**Determination of the strain along [001] under uniaxial stress at which W2MoSi3Ge3 (Cm) attains a target transverse strain**

Target: a transverse strain of -0.11 % (tolerance 0.02 %) for W2MoSi3Ge3 (Cm), adjusted through the strain along [001] under uniaxial stress. Method: PBEsol, GPAW 26.7.0. The computed settings are restricted to -1.5, -0.75, +0.75 and +1.5 %.

A first run was made at -0.75 %. It gives 0.11 %. The value obtained so far is too high, and a crystal that is stretched in one direction usually shrinks across it. The search therefore moved to +0.75 %, where the result is -0.11 %. This value lies within the tolerance of the target, and the search stops here.